The task is to find, among 10 crystals that contain sulfur, one whose band gap equals 4.07 eV within 0.09 eV. Each candidate is calculated in turn with the unnamed plane-wave code at the DD-r2SCANH level. The calculations were performed on structures previously relaxed at the rVV10 level.

The following table gives the mean atomic mass, already known, for every candidate.

| candidate | mean atomic mass (u) |
|---|---|
| Au2C2SN2O (Pm) | 61.8 |
| ZnHg2S3 (P1) | 93.8 |
| Ag2C2SN2O (Pm) | 39.5 |
| Zn2HgS3 (P1) | 71.3 |
| AgCSN (P2_1/m) | 41.5 |
| Cu2C2SN2O (Pm) | 28.4 |
| Na2C2SN2O (Pm) | 18.3 |
| ZnS (P6_222) | 48.7 |
| Zn5HgS6 (P1) | 60.0 |
| HgS (P3_221) | 116.3 |

In earlier results for crystals that contain sulfur, the mean atomic mass and the band gap mostly change in opposite directions: a higher mean atomic mass is accompanied by a smaller band gap. The choice of candidates follows this trend. The first crystal calculated is Zn2HgS3, with a band gap of 1.86 eV. Too low a value calls for a lower mean atomic mass, and Cu2C2SN2O, with 28.4 u, is calculated next, yielding 4.03 eV. This is the crystal that was sought, and the search ends after two runs.